# Target minimum direct gap of Ga2TeSe (R3m): scan in number of layers

Calculations with VASP 6.6.1 at the PBE+D3(BJ) level are used to find the number of layers at which Ga2TeSe (R3m) has a minimum direct gap of 1.2 eV ± 0.1 eV. The permitted settings are 1, 2, 3 and 4 layers. No other values can be requested.

Starting value: 0.6 eV at 3 layers. The result is too low. A second point at 2 layers is needed to establish the direction. It gives 0.9 eV. Right direction, insufficient step. Next run at 1 layer: 1.2 eV. This is within the tolerance, and the search ends.